The aim is to identify, among 10 crystals of space group R32 that contain oxygen, one with a volume per atom of 11.669 Å³ within 0.400 Å³. The candidates are calculated one after the other with PBEsol in SIESTA. The mean atomic mass of each candidate is already known and is listed in the table below.

| candidate | mean atomic mass (u) |
|---|---|
| ScInO3 | 41.55 |
| AlGaO3 | 28.94 |
| GeO2 | 34.88 |
| ScAlO3 | 23.99 |
| ScGaO3 | 32.54 |
| Li3GaO3 | 19.79 |
| LaAl2BiO6 | 49.78 |
| YGa3B4O12 | 26.67 |
| CO2 | 14.67 |
| SnO2 | 50.24 |

The selection makes use of the observation, from earlier results for crystals of space group R32 that contain oxygen, that a higher mean atomic mass is mostly accompanied by a larger volume per atom. A value of 25.775 Å³ results for SnO2, the first candidate. The value is too high. The next candidate is therefore CO2, whose mean atomic mass is lower, at 14.67 u, and for which 9.210 Å³ is obtained. If the last two results are joined by a straight line, the target corresponds to a mean atomic mass of about 19.95 u. Among the remaining crystals, Li3GaO3, at 19.79 u, lies nearest. It yields 13.655 Å³. After three runs, the search was ended without a match. On the basis of the results obtained and the rule that guided the search, the wanted crystal would be expected to have a mean atomic mass between 14.67 u and 19.79 u, but none of the untried candidates falls in that interval. The closest result was obtained for Li3GaO3, with 13.655 Å³.